To find which of 15 crystals that contain gallium has a minimum direct gap of 1.52 eV within 0.10 eV, I calculated the candidates one by one using VASP 6.6.1 at the r2SCAN level. The volume per atom of each candidate is known from earlier calculations and is listed in the following table.

| candidate | volume per atom (Å³) |
|---|---|
| Ga2CuAgO4 (P-6m2) | 11.50 |
| GaIn2P3 (I-4m2) | 23.81 |
| Ga4GeO8 (C2/m) | 10.93 |
| Ga4Cl7 (R-3m) | 27.02 |
| Ga2O3 (R-3c) | 9.72 |
| Ba2ScGaO4F2 (I4/mmm) | 13.67 |
| Al2GaN3 (Imm2) | 10.74 |
| V2GaInO8 (P-1) | 10.46 |
| AlGa2InAs4 (Amm2) | 24.16 |
| AlGa3S6 (R3) | 17.93 |
| GaIn5N6 (R3) | 14.86 |
| Ga4As3P (P-43m) | 22.10 |
| AlGaSbAs (P3m1) | 25.83 |
| Al5GaSb3As3 (P3m1) | 26.12 |
| Y2Ga3N5 (I4/mmm) | 11.96 |

Among crystals that contain gallium, a larger volume per atom has mostly gone with a smaller minimum direct gap in earlier results. This guided the choice of candidates.

I began with GaIn5N6, which gave 0.29 eV. This is too low, so I turned to a crystal with a smaller volume per atom: V2GaInO8, whose volume per atom is 10.46 Å³. It gave 2.26 eV. I estimated the required volume per atom at about 12.11 Å³ with a straight line through the last two points. Y2Ga3N5, at 11.96 Å³, was the closest match left and gave 0.92 eV. From the last two results, a linear estimate pointed to a volume per atom of about 11.29 Å³. Among the remaining candidates, Ga2CuAgO4 was closest, with 11.50 Å³, and its result was 1.48 eV. Its value matches the target of 1.52 eV within the tolerance, so this is the crystal I was looking for.